In this exercise we look for the share of Ga replaced by In at which GaCuO2 (R-3m) has a volume per atom of 11.35 Å³, within 0.20 Å³. The calculations are done with PBEsol in Quantum ESPRESSO. The setting cannot be varied freely here, because results can be obtained at 0, 33.3, 66.7 and 100 % and at no other values.

At 100 %, the starting point, the result is 13.55 Å³. The value from the first run, made at an extreme setting, is too high. Because no setting lies further out on that side, the search must turn toward the others, and the next run, with 33.3 %, gives 11.73 Å³. The last step went the right way but not far enough, so we continue further to 0 %. This gives 10.90 Å³. The target of 11.35 Å³ falls between the results for 0 % and 33.3 %, two neighbouring settings, and neither of these results lies within the tolerance. The nearer is 33.3 %, at 11.73 Å³. If the result changed linearly between the two settings, the target would be reached at about 18 %.